### Finding the strain along [1-100] under uniaxial stress at which Al4C3 (R-3m) reaches the wanted mean nearest-neighbour distance

Goal: the strain along [1-100] under uniaxial stress at which the mean nearest-neighbour distance of Al4C3 (R-3m) reaches 1.9759 Å, within 0.0003 Å. Calculations with PBE in VASP answer this. The available settings are limited to -1.2, 0, +1.2 and +2.4 %.

Starting at 0 % gives 1.9743 Å.

It is known that stretching a crystal usually moves its atoms apart. With the value too low, the next setting is +2.4 %, and it gives 1.9760 Å.

This is within tolerance of the target, so the search ends.